### Dependence of the effective hole mass of TiGe3O8 (C2/m) on biaxial strain in the (010) plane

Calculations with r2SCAN+rVV10 in VASP 6.6.1 locate the biaxial strain in the (010) plane that brings the effective hole mass of TiGe3O8 (C2/m) to 1.411 mₑ, within 0.008 mₑ. Structures had previously been relaxed with r2SCAN. Results are available solely for -1, 0, +1 and +2 %.

At +1 % the result is 1.485 mₑ.
The value is too high, and one run does not show which way to go, so 0 % is tried next: 1.436 mₑ.
Continuing in the same direction to -1 % gives 1.394 mₑ.
The search finds no suitable setting. Results for -1 % and 0 %, which are neighbours, bracket 1.411 mₑ without either falling within the tolerance. Interpolating linearly between them gives about -0.6 %, while the closest actual setting is -1 %, at 1.394 mₑ.